**Finding a wanted Young's modulus among crystals that contain cadmium**

In this section I look among 12 crystals that contain cadmium for one whose Young's modulus is 86.94 GPa, to within 3.00 GPa. Each candidate was calculated in turn with MACE-MPA-0, using MACE 0.3.16.

Earlier calculations provide the formation energy of every candidate, and I collect them here.

```
candidate           structure  formation energy (eV/atom)
CdSnPb4Te6              P-3m1                       −0.39
CdCu3Sn2O8               Imm2                       −1.18
Mg3CdO4                    Pm                       −2.34
Cd2Cu2Ag2GeSnSe8           C2                       −0.35
Zn4CdO5                    Cm                       −1.47
Ca2Zn2CdO5                R3m                       −1.97
MgSc2In2CdO8               Pm                       −2.39
ZnCdSn2Sb4               Aem2                       −0.03
Cd4Hg2Te5S               P3m1                       −0.37
CdSe              zinc blende                       −0.64
ZnAlGa3CdO8               R3m                       −2.05
Al2Cd3SnO8                 Cm                       −1.96
```

To choose among the candidates, I rely on a trend seen in earlier results for crystals that contain cadmium: where the formation energy is higher, the Young's modulus is mostly lower.

1. I began with ZnCdSn2Sb4, for which the Young's modulus comes out as 30.96 GPa.
2. The result is below the target. Moving to a lower formation energy, I took CdCu3Sn2O8, at −1.18 eV/atom, which gives 88.52 GPa.

This is the crystal I was looking for, so the search ends here, after two runs.